Among 13 films that contain cadmium, one with an electron affinity of 4.470 eV (tolerance 0.040 eV) is sought. Each candidate is calculated separately, LDA in CP2K 2026.2. The crystal structures had been relaxed with r2SCAN before these calculations. Earlier calculations give the band gap of each candidate:

```
candidate          crystal structure    film  band gap (eV)
ZnCd2Se2S(100)                 I-4m2   6.3 Å           1.50
CdHg4Te5(100)                  I-4m2   9.2 Å           0.79
MgCdS2(11-20)                    R3m   4.1 Å           2.70
MgCdTe2(11-20)                  P3m1   4.6 Å           2.65
CdSiSbN(11-20)                  P3m1   9.8 Å           0.73
Zn2CdS3(110)                  Cmc2_1   5.8 Å           2.21
Zn2Cd2HgS5(11-20)                R3m   4.0 Å           2.12
Cd3Te2Se(010)                   Imm2  13.5 Å           0.97
Cd3SeS2(11-20)                 P-3m1   3.9 Å           0.94
NaCdSb(010)                     Pnma   9.4 Å           0.25
CdAg2SiS4(100)                 I-42m  13.8 Å           0.71
CdPbSeS(11-20)                   R3m   8.1 Å           1.37
Cd5Te4S(11-20)                   R3m   9.0 Å           1.34
```

Earlier results for films that contain cadmium show that those with a larger band gap mostly have a smaller electron affinity. This guides the choice of the next candidate. The search starts at MgCdTe2(11-20), which gives an electron affinity of 3.389 eV. Below target. Next is Cd3Te2Se(010), with a smaller band gap of 0.97 eV: 4.478 eV. The result is close enough to 4.470 eV, and the search ends with this crystal.